We have 10 crystals of three elements. We look for one with a density of 4.538 g/cm³, within 0.100 g/cm³. Each candidate is calculated separately with HISS, using the unnamed plane-wave code. The table lists the known mean atomic mass of each candidate.

\begin{tabular}{lrr}
\hline
candidate & structure & mean atomic mass (u) \\
\hline
Hf4C3N & Pm-3m & 96 \\
GaIn6Sb7 & R3 & 115 \\
BaTiS3 & cubic perovskite & 56 \\
AlIn6Sb7 & R3 & 112 \\
ZrSiC2 & P-4m2 & 36 \\
GaIn6As7 & R3 & 92 \\
Pb2SeS & P4/mmm & 131 \\
TiSiC2 & P-4m2 & 25 \\
BaTiO3 & R3m & 47 \\
In6BSb7 & R3 & 111 \\
\hline
\end{tabular}

What do earlier results tell us? For crystals of three elements, the density is mostly higher when the mean atomic mass is higher. We pick candidates with this in mind. Start with Hf4C3N. Its density is 13.015 g/cm³. Too high. We move to a lower mean atomic mass and choose TiSiC2 (25 u). This gives 3.601 g/cm³. Draw a straight line through the last two points. It meets the target near a mean atomic mass of 32 u. The closest remaining candidate is ZrSiC2 (36 u). The result is 4.541 g/cm³. For ZrSiC2 we get 4.541 g/cm³. This is close enough to 4.538 g/cm³. In total we made three runs.